The question is which of 9 crystals that contain gallium has a formation energy of -0.1353 eV/atom, within 0.0300 eV/atom. The formation energy is calculated with PBE in Quantum ESPRESSO, one candidate at a time. For each candidate, the volume per atom is available from earlier calculations:

```
candidate    structure  volume per atom (Å³)
GaIn3As4           R3m                28.166
Ga3Sb2P5           R3m                22.374
Ga2O3             R-3c                10.085
TiGaSb            Fdd2                18.810
Ga3In2As3N2       Imm2                20.229
YAlGaN3           Imm2                11.213
Al3Ga3SbAs5       P3m1                24.726
Ga2In3As5           Cm                27.156
GaAuTe2           P3m1                32.177
```

Earlier results for crystals that contain gallium show that those with a larger volume per atom mostly have a higher formation energy, which helps guide the choice. Starting with Ga2O3, the result is -1.7728 eV/atom. Too low. Moving to a larger volume per atom, the next candidate is GaAuTe2 at 32.177 Å³, giving -0.1623 eV/atom. This crystal matches -0.1353 eV/atom within tolerance, which ends the search.